## Progress report: searching crystals that contain rhenium for a chosen Fermi velocity

The question is which of 8 crystals that contain rhenium has a Fermi velocity of 4.1 ×10⁵ m/s, within 0.1 ×10⁵ m/s. We calculate the Fermi velocity with PBEsol in FLEUR MaX-R8.1, one candidate at a time. Before these calculations, the structures had already been relaxed with PBE. To guide the choice, the table gives the mean atomic mass of every candidate, which we already have.

```
candidate  structure  mean atomic mass (u)
AgRe            Cmmm                   147
Ti2RuRe      Heusler                    96
TiRe2Mo      Heusler                   129
ReW             Cmmm                   185
FeCuRe2         Pmm2                   123
GaNiPtRe       F-43m                   127
TaRe            Cmmm                   184
Ta2RuRe      Heusler                   162
```

Earlier results for crystals that contain rhenium show that those with a higher mean atomic mass mostly have a higher Fermi velocity. We use this to guide the choice of candidates. A first run for TaRe yields 6.5 ×10⁵ m/s. Too high. We therefore moved to a lower mean atomic mass and took TiRe2Mo, with 129 u. It yields 4.1 ×10⁵ m/s. This crystal is the one we were looking for, so the search stops here.